This search targets a density of states at the Fermi level of 2.054 states/eV per atom, within 0.007 states/eV per atom, for V3Ga (Pm-3n). The variable is the pressure, and PBEsol calculations in the unnamed code supply each value. Runs are available at 0, 4, 8 and 16 GPa and at no other settings.

A first run at 0 GPa returns 2.093 states/eV per atom. With the first run at the edge of the range and its value too high, every remaining candidate lies on one side. The search turns to 8 GPa and obtains 2.022 states/eV per atom.

A linear estimate places the target at about 4.4 GPa. Taking the nearest available setting, 4 GPa, we obtain 2.057 states/eV per atom. With this result inside the tolerance, the search concludes.